## How to set the biaxial strain in the (001) plane so that TiPdSi2 (P4/mmm) reaches a chosen volume per atom

To find the biaxial strain in the (001) plane that brings the volume per atom of TiPdSi2 (P4/mmm) to 14.12 Å³ (within 0.01 Å³), I ran a series of MACE-MPA-0 calculations with MACE 0.3.16. You can't pick an arbitrary value here. Runs are possible only at -1, 0, +1 and +2 %.

At 0 % the result is 13.97 Å³. At this point the result is too low. The physics helps here: stretching a crystal usually gives it more volume. So +1 % is the sensible next step, and it returns 14.05 Å³.

A straight line through the last two runs reaches the target at about +1.9 %. The nearest available setting is +2 %, which gives 14.12 Å³. The result is within the tolerance around the target, which ends the search after three runs.